# MoN (P6_3mc): solving for the strain along [0001] under uniaxial stress that yields a given mean nearest-neighbour distance

This search looks for the strain along [0001] under uniaxial stress that brings the mean nearest-neighbour distance of MoN (P6_3mc) to 2.1380 Å within 0.0006 Å, using the unnamed plane-wave code with r2SCAN. You can choose from -3, -2, -1 and 0 %. Other settings cannot be run.

We start at 0 % and get 2.1420 Å. The result so far is too high. Since stretching a crystal usually moves its atoms apart, the next run moves to -1 %, which gives 2.1376 Å. That is close enough to 2.1380 Å, and the search ends after two runs. Interpolated between runs, the setting for exactly 2.1380 Å comes to about -0.91 %.